At which pressure does the lattice parameter c of Sr2TiO4 (I4/mmm) reach 12.55 Å, to within 0.01 Å? We answer this with r2SCAN calculations in VASP. The set of possible settings is limited to 0, 2, 4, 6 and 8 GPa.

At 6 GPa, the first result is 12.45 Å. The value so far is too low. Since pressure usually shortens the lattice parameters, the next run uses 4 GPa, which gives 12.50 Å.

From the last two runs, a linear estimate places the target at about 2.0 GPa. At 2 GPa, the nearest available setting, we obtain 12.55 Å. The result lies within the tolerance, and the search is done after three runs.